At which pressure does the lattice parameter a of Ir (fcc) reach 3.7870 Å, within 0.0030 Å? MS2 calculations in GPAW answer this. The set of possible settings consists of 0, 5, 10 and 20 GPa and nothing in between.

We begin with 5 GPa. The result is 3.8031 Å. The current result is too high. We use the fact that pressure usually shortens the lattice parameters and choose 20 GPa as the next setting. This run gives 3.7619 Å. Through the last two results, a straight line hits the target near 10.9 GPa. At 10 GPa, the nearest setting we can use, we get 3.7886 Å. The result meets the target 3.7870 Å within the tolerance, and we stop here after three runs.